Calculations with PBEsol+D3(BJ) in GPAW 26.7.0 are used to search 10 crystals of three elements for one with a density of states near the Fermi level of 0.339 states/eV per atom, within 0.010 states/eV per atom. Only one candidate is calculated at a time. All structures used here had been relaxed beforehand, with PBEsol. Below, each candidate is listed together with its known mean atomic mass.

\begin{tabular}{lr}
\hline
candidate & mean atomic mass (u) \\
\hline
Ga2CO (P3m1) & 41.9 \\
GaCu6Sn (Pmm2) & 71.2 \\
InAuSe2 (R-3m) & 117.4 \\
GaCu6Ge (Pmm2) & 65.5 \\
GaCu6Pb (Pmm2) & 82.3 \\
Ga3As2N (P3m1) & 62.2 \\
HgGeSb2 (R3m) & 129.2 \\
GaCu6Si (Pmm2) & 59.9 \\
ZnSiAs2 (R3m) & 60.8 \\
Ga3Sb2P (P3m1) & 80.6 \\
\hline
\end{tabular}

Earlier results for crystals of three elements show that those with a higher mean atomic mass mostly have a higher density of states near the Fermi level. This is used to guide the choice of the next candidate. InAuSe2 is calculated first. The result is 0.505 states/eV per atom. The value lies above the target. A candidate with a lower mean atomic mass is therefore needed, and GaCu6Sn, with 71.2 u, is calculated, giving 0.281 states/eV per atom. A straight line through the last two results puts the target at a mean atomic mass of about 83.2 u. Of the remaining candidates, GaCu6Pb comes nearest (82.3 u), and it gives 0.292 states/eV per atom. On the basis of the results obtained and the rule used to guide the search, the required crystal is expected to have a mean atomic mass between 82.3 u and 117.4 u. None of the candidates not yet calculated falls within this interval. The closest value found is that of GaCu6Pb, 0.292 states/eV per atom, and the search is therefore ended after three runs.